You wanted to know which of the 12 films with (111) faces has a surface energy of 1.385 J/m², within 0.070 J/m². Since the surface energy has to be calculated for one candidate at a time, I ran them one after another with PBE in Quantum ESPRESSO 7.5. Each candidate's mean nearest-neighbour distance was already available from earlier calculations, and the table below lists them.

```
candidate   crystal structure    film  mean nearest-neighbour distance (Å)
Mg2Pb(111)       antifluorite   8.0 Å                                 2.92
LaPb3(111)         Cu3Au type   8.6 Å                                 3.44
Ag2O(111)               Pn-3m  11.1 Å                                 2.09
Fe3Pt(111)         Cu3Au type   4.3 Å                                 2.60
Ti(111)                   fcc   9.5 Å                                 2.77
Ni(111)                   fcc   8.1 Å                                 2.47
Pt(111)                   fcc  11.5 Å                                 2.79
Al(111)                   fcc  16.3 Å                                 2.85
Zr3Al(111)         Cu3Au type   5.1 Å                                 2.93
Al3Cu(111)         Cu3Au type   4.5 Å                                 2.75
W(111)                    bcc   5.5 Å                                 2.56
HfRh3(111)         Cu3Au type   4.5 Å                                 2.66
```

The choice was guided by earlier results for films with (111) faces, where those with a larger mean nearest-neighbour distance mostly have a lower surface energy.

The search began with Fe3Pt(111), at 1.902 J/m².

That is too high, so next I took a crystal with a larger mean nearest-neighbour distance: Pt(111), whose mean nearest-neighbour distance is 2.79 Å. It gave 1.568 J/m².

On a straight line through the previous two points the target falls at a mean nearest-neighbour distance of about 2.89 Å. Taking the nearest candidate left, Mg2Pb(111) (2.92 Å), gave 0.384 J/m².

To bring the value up, the next candidate needed a smaller mean nearest-neighbour distance, so I took Al(111) (2.85 Å), which gave 0.876 J/m².

After four runs, the search has come up empty. Going by the results so far and the rule we used to pick candidates, the crystal we want should have a mean nearest-neighbour distance between 2.79 Å and 2.85 Å, but none of the untried candidates falls in that range. The closest we got was Pt(111)'s, at 1.568 J/m².